For Ag (R-3m), the thickness of a film with (10-11) faces is changed until the mean nearest-neighbour distance is 2.827 Å, within 0.001 Å. All runs are done with PBEsol in VASP. Only the values 4.9, 7.4, 9.8 and 12.3 Å can be sampled in the calculations.

The starting point is 4.9 Å. It gives 2.798 Å.

Run one used the outermost setting, and the value came out too low. The remaining settings are all on one side. The search moved to 9.8 Å. This run gave 2.828 Å.

The value is within the tolerance. No further runs are needed. The search took two runs.